Aim: find the biaxial strain in the (001) plane at which ZrTiO4 (P2/c) has an in-plane stress of 8.030 GPa, within 0.800 GPa. Calculations with rigid-ion Morse in LAMMPS. Only the following settings are open for runs: -2.4, -1.2, +1.2 and +2.4 %.

First run at +1.2 %: 4.188 GPa. Current value: too low. Since more stretching needs more tensile stress, the next setting is +2.4 %. Result: 8.027 GPa. The target was 8.030 GPa, and this result is within tolerance. Done.